## The maximum atomic spin moment of crystals of three elements: locating a match

We look for a crystal with a maximum atomic spin moment of 4.7 μB within 0.2 μB among 11 crystals of three elements. Each candidate gets its own PBE+U calculation in VASP 6.6.1.

The table below lists the volume per atom for each candidate, taken from earlier calculations.

| candidate | structure | volume per atom (Å³) |
|---|---|---|
| EuNi2Si | Pnma | 16.5 |
| NbMnO3 | R3c | 12.1 |
| V2CoO5 | Cc | 10.6 |
| Gd3Zn4Ge4 | Immm | 19.9 |
| TaMnF7 | P2_1/m | 13.8 |
| Li3VO3 | Fmm2 | 10.6 |
| K5Cr8O16 | P-1 | 13.7 |
| NaMnF4 | P2_1/c | 13.6 |
| FeNi5O8 | R-3m | 10.4 |
| Li5MnO4 | Aea2 | 10.0 |
| Gd3NiSn2 | Pnma | 26.4 |

Among crystals of three elements, a larger volume per atom mostly goes with a larger maximum atomic spin moment, according to earlier results. This guides our choice of candidates. First we compute K5Cr8O16 and find a maximum atomic spin moment of 2.9 μB. That is too low, so we take a crystal with a larger volume per atom: EuNi2Si, with 16.5 Å³. It gives 6.7 μB. A straight line through the last two results places the target at a volume per atom of about 15.0 Å³. Among the remaining candidates, TaMnF7 comes nearest, with 13.8 Å³, and gives 4.7 μB. The result satisfies the target 4.7 μB, so the search ends here. It takes three runs.